### A search among crystals that contain scandium for a prescribed maximum zone-centre phonon frequency without LO shift

Among 9 crystals that contain scandium, we seek one with a maximum zone-centre phonon frequency without LO shift of 656.2 cm⁻¹ to within 20.0 cm⁻¹, calculating the maximum zone-centre phonon frequency without LO shift with PET-OMAD-S in UPET 0.3.1 for one candidate at a time. Each candidate is listed below together with its mean atomic mass, which is known beforehand.

| candidate | structure | mean atomic mass (u) |
|---|---|---|
| Sc2AlC2 | I4/mmm | 28 |
| Y2Sc2AlN5 | C2/m | 36 |
| ScInPd2 | Heusler | 93 |
| ScVO4 | Cmcm | 27 |
| Y3Sc2InSb6 | P3m1 | 100 |
| Sc2Zn2CdPt | Amm2 | 88 |
| ScInN2 | R3m | 47 |
| YSc2N3 | Immm | 37 |
| ScGaInN3 | Cm | 45 |

Among crystals that contain scandium, previous calculations show that a higher mean atomic mass generally accompanies a lower maximum zone-centre phonon frequency without LO shift. The selection is informed by this correlation.

The initial calculation, for ScInN2, returns a maximum zone-centre phonon frequency without LO shift of 584.4 cm⁻¹.

As this falls short of the target, a crystal with a lower mean atomic mass is chosen next: YSc2N3, with 37 u, which gives 552.2 cm⁻¹.

The result for YSc2N3 moved away from the target, contrary to the rule of thumb, indicating that the mean atomic mass alone does not determine the outcome. The search therefore continues. With the value too low, a lower mean atomic mass is sought, and ScVO4 (27 u) is selected. It returns 920.9 cm⁻¹.

From a linear estimate through the last two points, the target should lie at a mean atomic mass of approximately 34 u. We therefore calculate Y2Sc2AlN5 (36 u), the nearest remaining candidate, obtaining 666.5 cm⁻¹.

After four runs, Y2Sc2AlN5 is found to give 666.5 cm⁻¹, within tolerance of the target.